# Screening of crystals of space group C222 for a target formation energy

Sought: which of 10 crystals of space group C222 has a formation energy of 0.119 eV/atom, within 0.020 eV/atom. The formation energy is calculated with MACE-MPA-0 in MACE, one candidate at a time. Earlier calculations give the following values of mean nearest-neighbour distance for the candidates.

| candidate | mean nearest-neighbour distance (Å) |
|---|---|
| Nb2MnSi6 | 2.5220 |
| TiTa3Si8 | 2.5671 |
| Ga3In3As4P2 | 2.5094 |
| GaGe2Sb3Se8 | 2.7665 |
| Ti3SnO8 | 1.9614 |
| Al8NiCuIr2 | 2.5375 |
| CuAuSn8 | 2.8189 |
| CuAg3Au8 | 2.7228 |
| Al8CoNiIr2 | 2.5013 |
| AlGa2P3 | 2.3820 |

Previous results for crystals of space group C222 indicate that a larger mean nearest-neighbour distance mostly comes with a higher formation energy. Candidates were chosen with this in mind.

The search starts with Al8NiCuIr2, for which a formation energy of -0.526 eV/atom is obtained.

To bring the result up, CuAg3Au8 is calculated next, with a larger mean nearest-neighbour distance of 2.7228 Å. It gives 0.120 eV/atom.

This crystal matches the target, so the search is stopped. Total: two runs.